Looking through crystals with the spinel structure for the right isotopically pure lattice thermal conductivity at 300 K

Among 12 crystals with the spinel structure, I'm looking for one whose isotopically pure lattice thermal conductivity at 300 K comes to 20.8 W/(m K), within 1.0 W/(m K). Method: PET-OMAD-S in UPET, one candidate per run.

The mean atomic mass is already known for each candidate:

```
candidate  mean atomic mass (u)
Li2MoO4                      25
ZnIn2O4                      51
MgAl2O4                      20
Mg2SiO4                      20
K2MoO4                       34
Na2MoO4                      29
Al2HgS4                      55
ZnAl2S4                      35
Mg2SnO4                      33
Al2CdS4                      42
ZnAl2O4                      26
Mg2TiO4                      23
```

Past results on crystals with the spinel structure point one way. A higher mean atomic mass usually comes with a lower isotopically pure lattice thermal conductivity at 300 K, and that helps decide what to try.

1. Candidate 1 is Li2MoO4, with an isotopically pure lattice thermal conductivity at 300 K of 1.9 W/(m K).
2. The result is below the target, so the next candidate should have a lower mean atomic mass. MgAl2O4 has 20 u and comes out at 30.6 W/(m K).
3. The last two results, joined by a straight line, point to a mean atomic mass of about 22 u. Among the candidates left, Mg2TiO4 is nearest, with 23 u, and gives 27.9 W/(m K).

Nothing found after three runs. The goal was 20.8 W/(m K), and the results point to a mean atomic mass somewhere between 23 u and 25 u. No candidate left to try sits in that range. The nearest value came from Mg2TiO4, with 27.9 W/(m K).